There are 9 films with (001) faces that contain oxygen to choose from. We want an electron affinity of 3.6 eV, with a tolerance of 0.1 eV. GPAW 26.7.0 computes one candidate at a time with r2SCAN. The band gaps below are taken from earlier calculations, one per candidate.

| candidate | crystal structure | film | band gap (eV) |
|---|---|---|---|
| In2O3(001) | C2/m | 19.8 Å | 1.4 |
| TaVO5(001) | P2_1/m | 12.4 Å | 0.8 |
| GeSnO4(001) | I4_1/a | 10.7 Å | 1.9 |
| SnO2(001) | Fd-3m | 11.2 Å | 1.6 |
| BaO2(001) | I4/mmm | 13.7 Å | 2.7 |
| BiPO4(001) | Cmcm | 14.4 Å | 4.4 |
| AgReO4(001) | I4_1/a | 11.3 Å | 2.2 |
| TiO2(001) | I4_1/amd | 7.2 Å | 1.9 |
| NaSbO2(001) | C2/c | 10.9 Å | 2.0 |

The choice rests on earlier results for films with (001) faces that contain oxygen. There, a larger band gap mostly comes with a smaller electron affinity.

BaO2(001) is calculated first. Its electron affinity is 1.9 eV. This is too low. So a crystal with a smaller band gap comes next. That is In2O3(001), with a band gap of 1.4 eV. It gives 5.4 eV. The value is too high. We choose AgReO4(001), whose band gap is larger, at 2.2 eV. It returns 5.1 eV. The search is complete, with no crystal found. The bounds on the band gap are 2.2 eV and 2.7 eV. They come from the results so far together with the guiding rule. Every untried candidate lies outside them. The closest result belongs to AgReO4(001), at 5.1 eV.